Calculations with PBEsol in SIESTA 5.4.2 are used to find at which strain along [010] under uniaxial stress the effective hole mass of YTaNbAlO8 (P2) comes to 2.01 mₑ, within 0.02 mₑ. The available settings are -1, 0, +1 and +2 %. No other settings can be run.

The first run, at -1 %, gives 2.29 mₑ. The search started at an end of the range. That result is too high. The remaining settings all lie on one side. We run +1 % next and obtain 2.01 mₑ. That is close enough to 2.01 mₑ. No further runs are needed.